At which pressure does the density of Si3GeO8 (P3) come to 2.542 g/cm³, to within 0.020 g/cm³? Calculations with PBEsol in Quantum ESPRESSO 7.5 are used to find out. Settings other than 0, 1.5, 3 and 6 GPa cannot be run.

Run 1 at 6 GPa gives 2.752 g/cm³.

Pressure raises the density, and the value so far is too high. The next run accordingly uses 1.5 GPa and yields 2.531 g/cm³. This meets the target of 2.542 g/cm³ within the tolerance, and the search stops here.